Selecting by lattice parameter a among crystals of the CsCl type

Among 8 crystals of the CsCl type, I wanted to find one with a lattice parameter a of 3.126 Å, allowing 0.030 Å. Rather than calculating all of them, I computed the lattice parameter a with PBE in VASP for one candidate after another. I list here the mean atomic mass of the candidates, a quantity already available for all of them.

| candidate | mean atomic mass (u) |
|---|---|
| ZnSe | 72.18 |
| LaSc | 91.93 |
| ZnAs | 70.15 |
| BeCd | 60.71 |
| FeO | 35.92 |
| RbRe | 135.84 |
| WTe | 155.72 |
| LiV | 28.94 |

In earlier results for crystals of the CsCl type, the mean atomic mass and the lattice parameter a have mostly risen together, a higher mean atomic mass going with a larger lattice parameter a. I follow this trend in picking the next candidate.

The first candidate is ZnAs, with a lattice parameter a of 3.294 Å. Too high. The next choice is therefore BeCd, with a lower mean atomic mass of 60.71 u. Its result is 3.108 Å. That matches the target of 3.126 Å, and the search among the crystals is complete.